**Which of the crystals of space group Fm-3m that contain nitrogen has the formation energy we want**

To find, among 9 crystals of space group Fm-3m that contain nitrogen, the one with a formation energy of −0.1772 eV/atom, within 0.0400 eV/atom, I calculated the candidates one by one using PBE in Quantum ESPRESSO. The table below lists the volume per atom of each candidate, taken from earlier calculations.

<table>
<tr><th>candidate</th><th>volume per atom (Å³)</th></tr>
<tr><td>Sr6BiSbN2</td><td>28.6</td></tr>
<tr><td>Li6Br3N</td><td>18.3</td></tr>
<tr><td>Mn6FeIrN2</td><td>10.5</td></tr>
<tr><td>Cr6Cu2CN</td><td>11.0</td></tr>
<tr><td>Fe8CN</td><td>10.9</td></tr>
<tr><td>La6AlInN2</td><td>26.9</td></tr>
<tr><td>Ca6Sb2AsN</td><td>27.5</td></tr>
<tr><td>Mn6NiIrN2</td><td>11.5</td></tr>
<tr><td>Mn6CoIrN2</td><td>10.6</td></tr>
</table>

Among crystals of space group Fm-3m that contain nitrogen, a larger volume per atom has mostly gone with a lower formation energy in earlier results, which helped decide which candidate to try.

My first choice was Ca6Sb2AsN, and its formation energy turned out to be −1.0258 eV/atom.

This was too low, which called for a smaller volume per atom. I chose Mn6NiIrN2 at 11.5 Å³, and the result was −0.1595 eV/atom.

That makes this crystal the one being looked for, and the search stops here.